Search over pressure for a prescribed minimum direct gap in TaVO5 (I4mm)

The aim is to find the pressure at which the minimum direct gap of TaVO5 (I4mm) equals 0.30 eV to within 0.01 eV. Calculations were performed with rVV10 in VASP. Prior to these calculations, the crystal structures were relaxed with PBEsol. Within this data set, the setting takes the values 0, 4, 8 and 16 GPa only.

The search starts at 0 GPa, with a result of 0.18 eV. An end setting was used first and its value is too low. Only one side is left to search, and 4 GPa comes next, with 0.23 eV. A straight line through the last two runs reaches the target at about 9.6 GPa. The nearest available setting is 8 GPa, which gives 0.29 eV. The deviation from the target of 0.30 eV is within the tolerance, and the search ends after three runs.